This search varies the biaxial strain in the (0001) plane for Li8HfO6 (R-3). The target is a band gap of 5.35 eV, give or take 0.01 eV. The calculations use PBEsol in GPAW. Before these calculations, the structures had been relaxed with PBE. The runs are limited to -1, 0, +1 and +2 %.

A run at 0 % comes first. It gives 5.31 eV.

This lies below the target. A second run at -1 % should show which way to go. It yields 5.35 eV. This is close enough to the target of 5.35 eV. The search is complete.